Calculations with r2SCAN in VASP 6.6.1 were used to find the strain along [100] under uniaxial stress at which AlMo (Cmmm) attains a mean nearest-neighbour distance of 2.6942 Å, within 0.0010 Å. No settings other than 0, +1.5, +3 and +4.5 % can be used in the calculations.

Initially, a value of 2.6866 Å was obtained at 0 %.

Because stretching a crystal usually moves its atoms apart, a value that is too low indicates on which side the next setting should lie. Accordingly, +3 % was tried, with a result of 2.7011 Å.

According to a straight line through the two latest results, the target lies at about +1.6 %. At +1.5 %, the nearest possible setting, 2.6940 Å was obtained.

With this, the target was reached to within the tolerance after three runs in total.